# Setting the minimum direct gap of AlB3N4 (Imm2) by means of the pressure

I searched for the pressure at which the calculated minimum direct gap of AlB3N4 (Imm2) equals 2.707 eV within 0.020 eV. All runs used PBE+D3(BJ) in CP2K 2026.2. Only a fixed set of settings could be run, namely 0, 0.5, 1 and 2 GPa.

At 0 GPa, the first calculation yielded 2.820 eV. Since the first result, taken at the outermost setting, was too high, only one direction was left to explore. The next run used 1 GPa and returned 2.754 eV. From a straight line through the previous two runs, I estimated about 1.71 GPa. The nearest setting available was 2 GPa, where the value came out as 2.661 eV. This search found no suitable setting. For the neighbouring settings 1 GPa and 2 GPa, the results lie on either side of 2.707 eV, each outside the tolerance. I take 2 GPa, at 2.661 eV, as the closest, and linear interpolation suggests about 1.51 GPa.